# Strain along [001] under uniaxial stress and the transverse strain of AlInP2 (P-4m2)

Calculations with PBEsol in VASP were run to find the strain along [001] under uniaxial stress that brings the transverse strain of AlInP2 (P-4m2) to 0.351 %, within 0.030 %. Only the following settings are available for the runs: -1, -0.5, +0.5 and +1 %.

With the first setting, −0.5 %, the value is 0.174 %. It is known that a crystal that is stretched in one direction usually shrinks across it. As the current value is too low, the next setting is −1 %, and it gives 0.350 %. With this, the search is complete after two runs.